The aim here is to find the biaxial strain in the (110) plane at which Sn (diamond) attains a volume per atom of 36.26 Å³, to within 0.06 Å³. The volume per atom is computed with r2SCAN in GPAW. It should be kept in mind that the calculations were restricted to 0, +0.75, +1.5 and +2.25 %.

We begin at 0 %, where the calculation yields 35.17 Å³. The current value is too low, and the physics offers a clear guide here: stretching a crystal usually gives it more volume. Following this, the search turns to +0.75 %, where the value is 35.54 Å³. From a linear estimate based on the last two runs, the target should lie near +2.21 %. A run at the nearest available setting, +2.25 %, gives 36.29 Å³. That result is close enough to the target, so no further runs are needed. In total the search took three runs.